For Si5GeN8 (Pm), the biaxial strain in the (001) plane is changed until the density is 3.22 g/cm³, within 0.01 g/cm³. All runs are done with GFN1-xTB in tblite 0.8.0. Only the values 0, +1.5, +3 and +4.5 % can be sampled in the calculations.

The search begins at +4.5 %, which gives 3.17 g/cm³. The value is too low at this point. We moved to +1.5 %, since stretching a crystal usually lowers its density. The new value is 3.28 g/cm³. The last two runs, joined by a straight line, point to about +3.1 %. At +3 %, the nearest available setting, the result is 3.22 g/cm³. This is within the tolerance of the target. The search ends here.